**Finding the biaxial strain in the (001) plane that gives RbBa4Sb3O (I4/mcm) a chosen strain normal to the plane**

Calculations with PBE in VASP 6.6.1 are used to find the biaxial strain in the (001) plane at which the strain normal to the plane of RbBa4Sb3O (I4/mcm) comes to −0.93 %, within 0.10 %. For this question the available settings are -2, -1, +1 and +2 %. No other values can be computed.

The first run, at +2 %, gives −1.17 %. Here the value is too low, and a crystal that is stretched in a plane usually gets thinner across it. This points to +1 % as the next setting, which yields −0.59 %. The search ends without a match. The target, −0.93 %, lies between the results of the neighbouring settings +1 % and +2 %, and both miss it by more than the tolerance. The nearest is +2 % at −1.17 %, and linear interpolation places the target near +1.6 %.